Biaxial strain in the (11-20) plane required for a target mean nearest-neighbour distance of InTlB2O6 (R-3)

Calculations with LDA in CP2K 2026.2 determine the biaxial strain in the (11-20) plane at which the mean nearest-neighbour distance of InTlB2O6 (R-3) comes to 1.5288 Å, within 0.0008 Å. Calculations are available only at -3, -2, -1 and 0 %.

A first run at 0 % yields 1.5400 Å. So far the value is too high, and stretching a crystal usually moves its atoms apart. This points to -1 %, which gives 1.5342 Å.

A linear estimate from the last two runs puts the target near -1.9 %. The closest setting available is -2 %, which gives 1.5285 Å. The target 1.5288 Å is met within the tolerance, which ends the search after three runs.